At what biaxial strain in the (0001) plane would the phonon-limited electron mobility at 300 K in the strained plane of BeO (wurtzite) reach 430.2 cm²/(V s), within 4.0 cm²/(V s)? Calculations with PBEsol in Quantum ESPRESSO 7.5 were used to find out. For the mobility, the bands were fitted to HSE06 in VASP, and the electron–phonon couplings come from a GGA in Quantum ESPRESSO. Only a fixed set of settings was available for the simulations: -1.5, -1, -0.5 and 0 %.

The initial run was made at 0 % and gave 457.4 cm²/(V s). The first run had used the setting at one end of the range, and its value came out too high. That left only settings on one side, so the next run used -0.5 %, which gave 454.5 cm²/(V s).

Since the last step had not gone far enough, a run at -1 % followed. It gave 442.3 cm²/(V s). A straight line through the last two runs reached the target at about -1.50 %. The nearest available setting was -1.5 %, which gave 422.3 cm²/(V s). Although 430.2 cm²/(V s) fell between the values for -1.5 % and -1 %, neither was within the tolerance, and no setting lay between them. -1.5 % was the closer, giving 422.3 cm²/(V s). A straight-line estimate between the pair placed the target at about -1.30 %.